# Finding a suitable density among crystals of space group Cmmm

The aim is to find, among 12 crystals of space group Cmmm, a crystal with a density of 17.827 g/cm³, allowing 0.400 g/cm³. Calculations with EAM in LAMMPS are done for one candidate after another. Each candidate's mean atomic mass, known beforehand, appears in the table below.

```
candidate	mean atomic mass (u)
CoNi2Cu	60.0
CoNiPdPt	104.8
Fe7Ni	56.2
WMo3	117.9
AuPt3	195.6
Co2NiPt3	127.0
CoCu2Ag	73.5
W5Mo	169.2
FeCo3	58.2
CoPd	82.7
Co2NiPd	70.7
W2Mo	154.5
```

Within crystals of space group Cmmm, earlier results link a higher mean atomic mass to a higher density in most cases, which offers a guide for the search.

The first candidate is Co2NiPt3, and its density comes out as 16.478 g/cm³. As the value is too low, the next candidate should have a higher mean atomic mass. For W2Mo, with 154.5 u, the calculation gives 16.162 g/cm³. Contrary to the expected tendency, W2Mo lies further from the target. The mean atomic mass alone does not decide the outcome, and we continue. Since the value is too low, we move to a crystal with a higher mean atomic mass, namely W5Mo at 169.2 u. Its result is 17.701 g/cm³. The search thus ends with this crystal, which matches the target of 17.827 g/cm³ within the tolerance. In total it took three runs.